I wanted to find the biaxial strain in the (001) plane at which Zn3CdTeSeS2 (Cm) had a volume per atom of 24.047 Å³, to within 0.020 Å³, and ran r2SCAN calculations in VASP to find it. The set of settings open to calculation was 0, +0.5, +1 and +1.5 %, and nothing else.

My first run was at 0 %. It gave 23.922 Å³. The result so far was too low, and stretching a crystal usually gives it more volume. That pointed to +0.5 % as the next setting, which gave 24.056 Å³. That matched the target of 24.047 Å³ within the tolerance, so I stopped.